**Young's modulus as a selection criterion for crystals of space group P-4m2**

Problem: from 12 crystals of space group P-4m2, find a crystal with a Young's modulus of 87 GPa (tolerance 7 GPa). The Young's modulus is computed with PET-OMAD-S in UPET for one candidate at a time. For each candidate, the table lists the volume per atom obtained in earlier calculations.

```
candidate     volume per atom (Å³)
GeSiC2                      11.092
ZnHg3Te4                    32.870
Pt2BrN                      16.229
Nb6GaSb                     17.426
MgCdTe2                     33.775
HgCdSe2                     28.462
Hf2SiGeS2                   16.549
Mg2NiAgSb2                  20.241
Li3MgCd4                    18.392
SiGe2Sn                     24.635
Si3C                        14.594
Ca6As2Br3Cl3                27.493
```

For crystals of space group P-4m2, earlier results suggest that a larger volume per atom usually comes with a lower Young's modulus, so the choice follows that trend.

The first candidate is Hf2SiGeS2. Its Young's modulus comes out as 201 GPa.

A candidate with a larger volume per atom should bring the value down. The next one is SiGe2Sn, whose volume per atom is 24.635 Å³, and it gives 74 GPa.

This is too low, so a crystal with a smaller volume per atom is taken next: Mg2NiAgSb2, with 20.241 Å³. It gives 90 GPa.

With a result this close to 87 GPa, this crystal is the one looked for, and the search is complete.